# Finding the strain along [001] under uniaxial stress at which BaZrN2 (P4/nmm) reaches a target density

The question addressed here is the strain along [001] under uniaxial stress needed for the density of BaZrN2 (P4/nmm) to reach 6.022 g/cm³ within 0.006 g/cm³. It is answered by PBEsol calculations run in VASP. Calculations are available only at -1.5, 0, +1.5 and +3 %.

The initial run is made at 0 % and gives 5.982 g/cm³. It is known that stretching a crystal usually lowers its density. Given a result that is too low, the search continued with -1.5 %, which gave 6.024 g/cm³. With this result inside the tolerance, the search is complete.